My aim in this section is to find the pressure at which YIn3 (Cu3Au type) attains a mean nearest-neighbour distance of 3.171 Å, to within 0.005 Å. The calculations were done with PBEsol, using the unnamed code. The available data are limited to the settings 0, 2, 4, 6 and 8 GPa.

The first run, at 0 GPa, gives 3.228 Å. It is known that pressure usually brings the atoms closer together. With the current value too high, this points me towards 2 GPa, where the result is 3.197 Å. A linear estimate from the last two results places the target near 3.7 GPa. I therefore ran at 4 GPa, the closest setting available, which gives 3.170 Å. With this result inside the tolerance, no further runs are needed. The search took three runs.